Which of these 12 point defects in crystals that contain oxygen has a change in volume per atom of 3.3 %, within 0.2 %? To find out, we calculate the change in volume per atom candidate by candidate, with PBEsol in the unnamed code.

The following table gives the distance to the site's neighbours for each candidate, as obtained in earlier calculations.

```
candidate	crystal structure	defect	mean distance to neighbours (Å)
Mg2ZnCd3O6	Cm	Ni-doped, cell of 24 atoms	1.937
TiSnPb2O6	P4mm	In-doped, cell of 40 atoms	2.171
TiSi2O6	C2	Er-doped, cell of 36 atoms	2.040
YTaO4	P2/c	Mo-doped, cell of 24 atoms	2.004
LaY3O6	P3m1	Ca-doped, cell of 40 atoms	2.284
AlWO4	C2/m	Br-doped, cell of 36 atoms	2.350
ZnO	zinc blende	P-doped, cell of 32 atoms	2.245
Ba2ZrHfO6	P4/mmm	8.33% F	2.241
AlPO4	I-4	20% Si, −1.5% biaxial strain in the (001) plane	1.637
Sr2NbAlO6	Fm-3m	Ge-doped, cell of 40 atoms	1.885
MoO2	fluorite	F-doped, cell of 48 atoms	2.214
TiO2	Imma	5% N, +3% biaxial strain in the (100) plane	2.000
```

In earlier results for point defects in crystals that contain oxygen, crystals whose distance to the site's neighbours is larger mostly have a change in volume per atom that is larger. This gives us a reasonable order in which to try the candidates. We start the search with AlPO4 with 20% Si and obtain −0.3 %. Since the value is too low, the next candidate should have a larger distance to the site's neighbours. We take TiO2 with 5% N, with 2.000 Å, which gives 0.6 %. That lies below the target, so we look for a larger distance to the site's neighbours. The choice is P-doped ZnO, whose distance to the site's neighbours is 2.245 Å, and the result is 3.4 %. So P-doped ZnO is the crystal we were looking for, with a value of 3.4 %. It took three runs to find it.